Al5GaAs6 (Pmm2): reaching a target density by varying the share of As replaced by Sb

The question here is at which share of As replaced by Sb the density of Al5GaAs6 (Pmm2) reaches 4.28 g/cm³, within 0.02 g/cm³. Calculations with PBE in VASP answer it. Keep in mind that we can only run the calculations at 0, 33.3, 66.7, 83.3 and 100 %, so the answer has to be one of those settings.

Starting at 33.3 %, the value is 4.04 g/cm³. Since the result falls short and one run says nothing about the direction, the next step is simply a test at 66.7 %. That gives 4.18 g/cm³. Drawing a straight line through the last two results puts the target at roughly 91 %. The closest setting I could use is 83.3 %, and it gives 4.24 g/cm³. From the last two runs, a linear estimate gives about 94 %. Taking the nearest available setting, 100 %, the result is 4.28 g/cm³. Since this is within the tolerance, the search is finished, with four runs in total.

For reference, here is every run in the order it was done.

| share replaced (%) | density (g/cm³) |
|---|---|
| 33.3 | 4.04 |
| 66.7 | 4.18 |
| 83.3 | 4.24 |
| 100 | 4.28 |